For GeC7 (P-43m), the question is which biaxial strain in the (001) plane yields an in-plane stress of 3.7 GPa, within 0.8 GPa. The answer is sought through r2SCAN calculations performed with the unnamed plane-wave code. The admissible settings are limited to -1, -0.5, +0.5 and +1 %.

The first run, at -1 %, gives -8.4 GPa. At this stage the result is too low. It is known that more stretching needs more tensile stress. The search therefore moves to -0.5 %, where the value is -4.1 GPa. A straight line through the last two runs reaches the target at about +0.41 %. The nearest available setting, +0.5 %, gives 3.9 GPa. The value is sufficiently close to the target of 3.7 GPa, and the search is complete after three runs.